We seek, among 14 crystals that contain lead, one whose formation energy is -2.2588 eV/atom within 0.1000 eV/atom, calculating the formation energy of one candidate at a time with PBE in Quantum ESPRESSO 7.5.

The table lists the volume per atom of each candidate as obtained in earlier calculations.

```
candidate           volume per atom (Å³)
CdPbF4 (P4/mmm)                     15.7
BaSr3Pb4 (Cm)                       38.7
SnPb2TeS2 (I4mm)                    30.7
CaTi2PbO6 (Pmm2)                    13.6
BaTi2PbO6 (P4/mmm)                  12.8
ZrTiPb2O6 (R3m)                     13.9
SnPbSeS (P4/mmm)                    27.6
CaTi2PbSO5 (Amm2)                   15.1
Sc2HfPbO6 (Pmn2_1)                  12.7
Ge2Pb3C (I-4m2)                     28.3
CdRh2Ge2Pb (Cm)                     18.7
MgTa2PbN4 (I-4m2)                   12.1
Ba2TiPbO6 (Fm-3m)                   14.6
Ba3SrPb4 (Cm)                       41.2
```

For crystals that contain lead, earlier results indicate that volume per atom and formation energy mostly rise together: a larger volume per atom usually means a higher formation energy. The next candidate is picked on this basis.

First, SnPb2TeS2. Result: -0.4183 eV/atom.

The result exceeds the target. Next: CdPbF4, whose volume per atom is smaller (15.7 Å³). Result: -2.2628 eV/atom.

The target is -2.2588 eV/atom, and this crystal meets it. Total: two runs.